The task is to identify which of 9 crystals that contain silicon has a band gap of 4.0 eV, within 0.1 eV. The band gap is calculated with PBE+D3 in SIESTA, one candidate at a time. The candidates and their formation energy, as known from earlier calculations, are given in the table below.

```
candidate     structure  formation energy (eV/atom)
Na2SiO3          Cmc2_1                     -2.4657
Cd4SiSnO8          P2/m                     -1.6759
Si2SnO6              C2                     -2.3423
Mg2SiGeN4            Pc                     -1.0750
Mg2SiO4            Pbam                     -2.8693
ZnCdSiO4           Imma                     -1.8260
Zn4Si2GeSnN8         P1                     -0.5830
Al2In2SiO8         C2/m                     -2.3373
Si3GeAs4O2           P1                     -0.5951
```

Earlier results for crystals that contain silicon show that those with a higher formation energy mostly have a smaller band gap. This guides the choice of candidates. The first calculation, for Al2In2SiO8, gives 1.8 eV. Since the result is too low, the search moves to a lower formation energy. The candidate Mg2SiO4, whose formation energy is -2.8693 eV/atom, gives 4.4 eV. This is too high, so a crystal with a higher formation energy is taken next. The choice is Na2SiO3, with a formation energy of -2.4657 eV/atom, and it gives 4.0 eV. Accordingly, this is the crystal sought, and the search is concluded.